**Which of the crystals of space group Pm-3m has the wanted mean nearest-neighbour distance?**

We search 14 crystals of space group Pm-3m for a crystal whose mean nearest-neighbour distance is 3.22 Å to within 0.05 Å. Each candidate is calculated separately with r2SCAN, using VASP. The table gives the known mean atomic mass of every candidate.

```json
[
  {"candidate": "Mg3NiO4", "mean atomic mass (u)": 24.45},
  {"candidate": "CaSn3Se4", "mean atomic mass (u)": 89.01},
  {"candidate": "Sn4Te3S", "mean atomic mass (u)": 111.21},
  {"candidate": "ZnPb3Se4", "mean atomic mass (u)": 125.36},
  {"candidate": "Al8Pt5Ru3", "mean atomic mass (u)": 93.40},
  {"candidate": "Fe3PdN", "mean atomic mass (u)": 57.59},
  {"candidate": "Al4As3P", "mean atomic mass (u)": 45.46},
  {"candidate": "K8SeS3", "mean atomic mass (u)": 40.66},
  {"candidate": "CaMg3F8", "mean atomic mass (u)": 22.08},
  {"candidate": "Pb4Te3Se", "mean atomic mass (u)": 161.32},
  {"candidate": "NaLi3Cl4", "mean atomic mass (u)": 23.20},
  {"candidate": "ScGe4Sn3", "mean atomic mass (u)": 86.45},
  {"candidate": "Zr3NbN4", "mean atomic mass (u)": 52.83},
  {"candidate": "TlAuPd2", "mean atomic mass (u)": 153.55}
]
```

For crystals of space group Pm-3m, earlier results suggest that the mean nearest-neighbour distance is mostly larger where the mean atomic mass is higher. We use this as a guide.

The search begins with Fe3PdN, for which the mean nearest-neighbour distance is 2.09 Å. The result is too low. Going to a higher mean atomic mass leads us to Pb4Te3Se (mean atomic mass 161.32 u), with a result of 3.23 Å. With this result inside the tolerance, the search stops here, after two runs.